Target: a substitution energy of 0.78 eV, within 0.09 eV, among 8 germanium-doped crystals. Candidates are run one by one with MACE-MPA-0 in MACE 0.3.16.

The change in volume per atom of each candidate, known from earlier calculations:

```
candidate  crystal structure                                                             defect  change in volume (%)
Sr2ZnSb2                Ibam                                         Ge-doped, cell of 30 atoms                 -1.00
Y2PCl3                P4/mmm                                         Ge-doped, cell of 24 atoms                  1.11
AlBN2                  P-4m2  Ge-doped, −1% biaxial strain in the (001) plane, cell of 32 atoms                  0.10
Si5SnC6                   Cm                                         Ge-doped, cell of 36 atoms                  0.84
ZrTa4C5                 I4/m                                         Ge-doped, cell of 30 atoms                  3.37
AlGaInP3                Imm2                                         Ge-doped, cell of 30 atoms                  0.67
Zr3Sn                  Pm-3n                                         Ge-doped, cell of 32 atoms                 -1.04
HfMnBe24                C2/m                                         Ge-doped, cell of 26 atoms                  3.73
```

Among germanium-doped crystals, a larger change in volume per atom has mostly gone with a higher substitution energy in earlier results, and the choice follows this.

For Ge-doped AlBN2, the first candidate, the result is 3.00 eV.

Too high, so next is Ge-doped Zr3Sn, with its smaller change in volume per atom (-1.04 %). It comes out at -0.03 eV.

The last two results, on a straight line, call for a change in volume per atom near -0.74 %. Ge-doped Sr2ZnSb2 comes closest with -1.00 % and gives 1.12 eV.

After three runs, the search stops without a result. The results so far and the rule behind the search put the change in volume per atom of the wanted crystal between -1.04 % and -1.00 %. No untried candidate lies in that range. The closest result was Ge-doped Sr2ZnSb2, with 1.12 eV.